# Finding the strain along [001] under uniaxial stress that gives B3BiO6 (C2) the wanted volume per atom

Our question is this: which strain along [001] under uniaxial stress brings the volume per atom of B3BiO6 (C2) to 11.471 Å³, to within 0.010 Å³? To find out, we run calculations with PET-OMAD-S in UPET. One practical point before we go on: calculations can be done only at -2.4, -1.6, -0.8 and 0 %.

For a start, we try 0 %, which gives 11.644 Å³.

The current result is too high. We can use what we know, namely that stretching a crystal usually gives it more volume, to pick -1.6 % as the next setting. It gives 11.472 Å³.

That is close enough to the target of 11.471 Å³, so the search stops here after two runs.